Using PBEsol in the unnamed code, I look for the thickness of a film with (11-20) faces at which Zn2SeS (P3m1) reaches a minimum direct gap of 2.164 eV, within 0.040 eV. I can run calculations only at the following settings: 3.9, 5.8, 7.8 and 9.7 Å.

At 3.9 Å, the result is 2.945 eV. My first run used the setting at one end of the range, and its result came out too high. That leaves only settings on one side, so I ran 7.8 Å next, which gives 2.390 eV. That moved toward the target without reaching it. The next run is further on, at 9.7 Å, and gives 2.191 eV. With 2.191 eV at 9.7 Å, the target of 2.164 eV is met, using three runs in all.

The table below lists every run described above, in the order I made them.

| thickness (Å) | minimum direct gap (eV) |
|---|---|
| 3.9 | 2.945 |
| 7.8 | 2.390 |
| 9.7 | 2.191 |